# A search over the pressure for a target volume per atom in MgO (rock salt)

Here I looked for the pressure that gives MgO (rock salt) a volume per atom of 8.856 Å³, allowing a deviation of 0.020 Å³. All runs used PET-OMat-S+D3(BJ) in UPET. Since the calculations can only be done at 0, 3, 6 and 9 GPa, the question really comes down to which of these settings gets closest.

The first run, at 0 GPa, gives 9.336 Å³.
The current result is too high, and pressure lowers the volume per atom. Putting those two together, the next setting to try was 3 GPa. It gave 9.162 Å³.
A straight line through the last two runs reaches the target at about 8.3 GPa. The nearest setting available is 9 GPa, which gives 8.865 Å³.
Since this is within the tolerance, the search is finished, with three runs in total.